We searched for the biaxial strain in the (010) plane that gave YGa9In2N12 (P1) a strain normal to the plane of -1.08 %, within 0.20 %. The calculations used PBE in the unnamed plane-wave code. We could run the calculations at -3, -1.5, +1.5 and +3 % and at no other settings.

We started at -1.5 %. The result was 1.14 %.

The current value was too high. The next step followed from the fact that a crystal that is stretched in a plane usually gets thinner across it. We chose +1.5 %. It gave -1.08 %. The result was close enough to the target of -1.08 %. The search ended after two runs.